**Searching crystals of space group P4/mmm that contain molybdenum for a given Debye temperature**

Our goal is to find, among 9 crystals of space group P4/mmm that contain molybdenum, a crystal with a Debye temperature of 341.8 K, to within 10.0 K. The Debye temperature is calculated with r2SCAN in the unnamed code, one candidate at a time.

Here is the mean atomic mass of each candidate, known before the search starts.

| candidate | mean atomic mass (u) |
|---|---|
| Cu2RuMo | 81.0 |
| Al5CuWMo | 59.8 |
| AlCo2Mo | 60.2 |
| Li5MoAs2N | 32.7 |
| Ti3Cu2Mo | 61.1 |
| PtWMo2 | 142.7 |
| AgMo3 | 98.9 |
| TaW2Mo | 161.1 |
| TiMoC2 | 42.0 |

To choose the next candidate, we lean on earlier results for crystals of space group P4/mmm that contain molybdenum, which show that those with a higher mean atomic mass mostly have a lower Debye temperature.

Our first choice is Al5CuWMo, and we get 553.2 K. Too high. AgMo3, whose mean atomic mass is 98.9 u, is higher in mean atomic mass and gives 342.1 K. That settles it: this is the crystal we were looking for, found after two runs.